**Searching crystals that contain indium for a chosen longitudinal speed of sound**

Goal: among 11 crystals that contain indium, find one whose longitudinal speed of sound is 6.93 km/s within 0.10 km/s. Method: PBEsol calculations in the unnamed plane-wave code, one candidate after another. The following table gives the mean nearest-neighbour distance of the candidates, taken from earlier calculations.

| candidate | structure | mean nearest-neighbour distance (Å) |
|---|---|---|
| Ti2InW | P4/mmm | 2.76 |
| In2Ag2TeSe3 | Fmm2 | 2.62 |
| Ga3InN4 | Cm | 1.97 |
| GaInS2 | Pmn2_1 | 2.38 |
| Li2AlInSeS3 | P1 | 2.34 |
| Ti3InN2 | P6_3/mmc | 2.21 |
| Ga2InSb3 | C222 | 2.68 |
| In6SbAs4P | Cm | 2.61 |
| Sc2InF9 | Cmmm | 2.01 |
| In2BiSbTe4 | C2/m | 3.12 |
| Al2GaIn2Sb5 | R3m | 2.69 |

Among crystals that contain indium, a larger mean nearest-neighbour distance mostly goes with a lower longitudinal speed of sound, as earlier results show. We use this to choose among the candidates.

First, In2Ag2TeSe3 is calculated. The result is a longitudinal speed of sound of 3.45 km/s. This is too low, so the next candidate should have a smaller mean nearest-neighbour distance. We take Sc2InF9, whose mean nearest-neighbour distance is 2.01 Å. It gives 6.92 km/s. Sc2InF9 meets the target with 6.92 km/s. The search took two runs.